### On the biaxial strain in the (001) plane required for a given volume per atom of ZnCd3Te4 (Cm)

For ZnCd3Te4 (Cm), the biaxial strain in the (001) plane is sought at which the volume per atom comes to 33.43 Å³, within 0.09 Å³. Each run is a calculation with PBEsol in VASP. The set of settings at which calculations were possible is limited to -3, -1.5, 0, +1.5 and +3 %.

At 0 %, the initial run yields 32.59 Å³. The value obtained so far is too low. Since stretching a crystal usually gives it more volume, the next run uses +3 %, which gives 33.41 Å³. This lies within the tolerance around the target of 33.43 Å³, and the search ends after two runs.